# Crystals of three elements screened by band gap

This search looked among 9 crystals of three elements for one with a band gap of 2.833 eV, within 0.100 eV. Candidates were calculated one after another using PBEsol+D3(BJ)-ATM in the unnamed code. Earlier calculations had already given the formation energy for every candidate, as shown in the following table.

| candidate | structure | formation energy (eV/atom) |
|---|---|---|
| Al3AsP2 | P3m1 | -0.47 |
| WSeS | R3m | -0.81 |
| Hf4Se3S5 | Cm | -1.55 |
| YAlO3 | cubic perovskite | -3.38 |
| Mg2AlTl | F-43m | 0.12 |
| YAlO3 | I4/mcm | -3.46 |
| ReMoS4 | P-6m2 | -0.78 |
| ReMo3S8 | P-6m2 | -0.93 |
| In3AsP2 | P3m1 | -0.14 |

For crystals of three elements, earlier results indicated that the band gap is mostly smaller where the formation energy is higher. This was used to pick candidates.

The search started from ReMo3S8, which gave 0.000 eV.

Being too low, this pointed to a crystal with a lower formation energy. The choice was YAlO3 (cubic perovskite), with -3.38 eV/atom, and it gave 2.830 eV.

The target of 2.833 eV was met by YAlO3 (cubic perovskite), at 2.830 eV, after two runs.